We looked for a crystal with a transverse speed of sound of 3.86 km/s, within 0.06 km/s, among 11 crystals of space group R-3m. Each candidate was calculated in turn with MACE-MPA-0 in MACE. The table below lists the mean atomic mass of the candidates, which was known before the search began.

<table>
<tr><th>candidate</th><th>mean atomic mass (u)</th></tr>
<tr><td>LaYSb2</td><td>118</td></tr>
<tr><td>NbMo</td><td>94</td></tr>
<tr><td>YSc2In2N5</td><td>48</td></tr>
<tr><td>AlCo2Rh</td><td>62</td></tr>
<tr><td>Hf3Ge3N8</td><td>62</td></tr>
<tr><td>Si3Ge</td><td>39</td></tr>
<tr><td>Ti2AsC</td><td>46</td></tr>
<tr><td>Zr2V3Mn</td><td>65</td></tr>
<tr><td>IrMo</td><td>144</td></tr>
<tr><td>Sc2Ni3S2</td><td>47</td></tr>
<tr><td>YAlN2</td><td>36</td></tr>
</table>

Among crystals of space group R-3m, a higher mean atomic mass had mostly gone with a lower transverse speed of sound in earlier results. The choice of candidates followed this trend.

The search began with Sc2Ni3S2, which gave 2.89 km/s. This was too low, so a crystal with a lower mean atomic mass was taken next: YAlN2, whose mean atomic mass was 36 u. It gave 4.18 km/s. A straight line through the two most recent results met the target at a mean atomic mass of about 39 u. Since Si3Ge came nearest with 39 u, it was taken next and gave 3.85 km/s. This crystal was therefore the one sought, and the search ended after three runs.